The aim is to find the pressure that brings the lattice parameter a of LiNbO3 (R-3c) to 5.1083 Å within 0.0070 Å. We calculate this with PBEsol in VASP 6.6.1. We compute this quantity only at 0, 4, 8, 12 and 16 GPa.

A first calculation at 0 GPa gives 5.1836 Å. With the current value too high, we turn to 8 GPa, because pressure usually shortens the lattice parameters. This run yields 5.1051 Å. This run satisfies the tolerance and completes the search. Between the runs, an interpolation gives exactly 5.1083 Å at roughly 7.67 GPa.